**The mean nearest-neighbour distance across crystals that contain tin and the search for a chosen value**

Which of 12 crystals that contain tin reaches a mean nearest-neighbour distance of 1.920 Å, within 0.040 Å? To answer this, the mean nearest-neighbour distance is calculated with PBE in VASP, one candidate after another. The search can draw on the mean atomic mass, known for every candidate and set out in the table below.

```json
[
  {"candidate": "Si5Ge5Sn2 (P3m1)", "mean atomic mass (u)": 61.7},
  {"candidate": "MgSnPb3Te2Se3 (Cm)", "mean atomic mass (u)": 125.7},
  {"candidate": "YSnSbS4 (I-4m2)", "mean atomic mass (u)": 65.4},
  {"candidate": "Fe3SiSn (R3m)", "mean atomic mass (u)": 62.9},
  {"candidate": "Si3GeSn4 (Cm)", "mean atomic mass (u)": 79.0},
  {"candidate": "HfSn3S8 (R-3m)", "mean atomic mass (u)": 65.9},
  {"candidate": "Ca2NbSnO6 (Pmm2)", "mean atomic mass (u)": 38.8},
  {"candidate": "SiGe2Sn (C2/m)", "mean atomic mass (u)": 73.0},
  {"candidate": "SnO2 (C2/m)", "mean atomic mass (u)": 50.2},
  {"candidate": "Sr2NbSnO6 (P4/mmm)", "mean atomic mass (u)": 48.3},
  {"candidate": "AuPt3Sn2Bi2 (P3m1)", "mean atomic mass (u)": 179.7},
  {"candidate": "TiSi2SnO8 (Pmmm)", "mean atomic mass (u)": 29.2}
]
```

Among crystals that contain tin, a higher mean atomic mass has mostly gone together with a larger mean nearest-neighbour distance in earlier results, which provides a guide for the search.

The first candidate is HfSn3S8, and its mean nearest-neighbour distance is calculated to be 2.585 Å. The result is too high, so a candidate with a lower mean atomic mass is needed, and Ca2NbSnO6, at 38.8 u, gives 2.088 Å. A linear estimate from the two latest results gives a mean atomic mass of about 29.6 u for the target, and TiSi2SnO8, which at 29.2 u comes nearest among the remaining crystals, gives 1.848 Å. After three runs, the search ends without a match. Taken together with the rule that guided the selection, the results so far place the wanted crystal at a mean atomic mass between 29.2 u and 38.8 u, yet none of the candidates still untried falls within that interval. The closest result obtained was that of TiSi2SnO8, at 1.848 Å.